The search covers 11 crystals of space group P3m1, with a minimum direct gap of 2.23 eV, within 0.07 eV, as the aim. One candidate at a time is calculated with PBE in VASP 6.6.1.

The mean atomic mass of each candidate is already known and is listed below.

| candidate | mean atomic mass (u) |
|---|---|
| AlB3N4 | 14 |
| SrGaSiH | 47 |
| VGaC2 | 36 |
| SrTiO3 | 37 |
| LaZnAgAs2 | 92 |
| Cs3BiSbBr9 | 103 |
| Mg2Cd2HgS5 | 63 |
| ScAlGa4N6 | 36 |
| CaBe2CS | 20 |
| ZnCdTeSe | 96 |
| Cd3Pb3Te4Se2 | 136 |

The choice is guided by earlier results for crystals of space group P3m1, in which the minimum direct gap is mostly smaller where the mean atomic mass is higher.

1. Starting with AlB3N4, the result is 4.98 eV.
2. Too high. Moving to a higher mean atomic mass, the next candidate is ZnCdTeSe (96 u), which gives 0.62 eV.
3. A straight line through the last two results puts the target at a mean atomic mass of about 66 u. Of the crystals left, Mg2Cd2HgS5 comes nearest, at 63 u, and gives 0.70 eV.
4. Since the result is too low, CaBe2CS is taken next, with its lower mean atomic mass of 20 u. It gives 2.17 eV.

This is the crystal in question, and no further candidates need be examined.